**Screening crystals that contain aluminium for a wanted shear modulus**

Out of 12 crystals that contain aluminium, we want the one with a shear modulus of 147.1 GPa within 4.0 GPa. The shear modulus comes from PBE calculations in the unnamed code, done candidate by candidate. The following table collects the formation energy of the candidates from earlier calculations.

```
candidate   structure  formation energy (eV/atom)
AlGa2In2P5      I-4m2                     −0.3734
Al2O3            R-3c                     −2.9821
YSc2AlN4          R3m                     −1.5489
ScAlN2             C2                     −1.4346
AlGa2As2N          Pm                     −0.2555
Al5Sb2As2P         Cm                     −0.3587
Al3FeCo4        Im-3m                     −0.4559
LuAlGa2O6          R3                     −2.4645
Sc2AlInO6          R3                     −2.8299
Sr2NbAlO6      P4/mmm                     −2.9381
ScAlIn2N4       P-42m                     −0.6267
AlInCu2O4       P-3m1                     −1.4762
```

A useful guide for crystals that contain aluminium: in earlier results, a higher formation energy mostly came with a lower shear modulus. We choose candidates with this in mind.

The first candidate is YSc2AlN4. Its shear modulus comes out as 121.4 GPa. Too low. The next candidate is LuAlGa2O6, with a lower formation energy of −2.4645 eV/atom, and it gives 77.2 GPa. The value for LuAlGa2O6 moved the wrong way, which shows that the formation energy is not the whole story. We keep going. Since we fell short, we look for a lower formation energy. Sr2NbAlO6, at −2.9381 eV/atom, gives 106.0 GPa. Below target, so we go to Al2O3, whose formation energy is lower at −2.9821 eV/atom. Result: 145.7 GPa. The result lies within the tolerance, so this crystal is the one we wanted.